Target: an effective hole mass of 0.684 mₑ, within 0.040 mₑ, among 13 crystals that contain scandium. Method: PBE in Quantum ESPRESSO 7.5, one candidate per run.

The table below summarises the minimum direct gap for each candidate, taken from earlier calculations.

| candidate | minimum direct gap (eV) |
|---|---|
| ScAlO3 (Cm) | 4.157 |
| ScH2F (P4/mmm) | 2.213 |
| Sc6InN7 (Immm) | 0.530 |
| YScIn2N4 (Fmmm) | 1.322 |
| Sc2Al3BN6 (P3m1) | 2.244 |
| Y3Sc2InN6 (P3m1) | 1.048 |
| YSc3InN5 (R3m) | 1.358 |
| ScAlInN3 (P-3m1) | 1.481 |
| Sc4InN5 (I4/m) | 1.543 |
| YScAlN3 (I4mm) | 0.598 |
| Sc5Ga2N7 (R-3m) | 1.375 |
| YSc2AlN4 (I-4m2) | 0.466 |
| Sc5AlN6 (P31m) | 0.767 |

Earlier results for crystals that contain scandium show that those with a larger minimum direct gap mostly have a larger effective hole mass. This guides the choice of the next candidate.

1. We start with YScIn2N4. Its effective hole mass comes out as 0.498 mₑ.
2. The result lies below the target, which points to a larger minimum direct gap. The next candidate is Sc4InN5, with 1.543 eV, and it gives 0.438 mₑ.
3. This runs against the rule of thumb: the result for Sc4InN5 lies further from the target. The minimum direct gap is therefore not the only thing that matters, and the search proceeds. Because the last result falls short of the target, ScH2F is taken next for its larger minimum direct gap of 2.213 eV. Its result is 0.675 mₑ.

This crystal is the one that was looked for, so the search ends here.